### Finding the pressure that gives Ta3Re7 (P3m1) the wanted volume per atom

Task: find the pressure at which the volume per atom of Ta3Re7 (P3m1) reaches 15.27 Å³, within 0.01 Å³. We answer this with PBEsol calculations in VASP. Pick the setting from this list: 0, 2, 4 and 6 GPa. Other values cannot be run.

Run 1 is at 0 GPa. We get 15.55 Å³. So far the result is too high. We use a known fact here: pressure lowers the volume per atom. This points to 4 GPa, which gives 15.36 Å³. A linear estimate from the last two runs gives about 5.9 GPa. The nearest setting available is 6 GPa. There we get 15.27 Å³. This is close enough to 15.27 Å³. We stop after three runs.

All runs are collected in the following table, in the order in which they were made.

| pressure (GPa) | volume per atom (Å³) |
|---|---|
| 0 | 15.55 |
| 4 | 15.36 |
| 6 | 15.27 |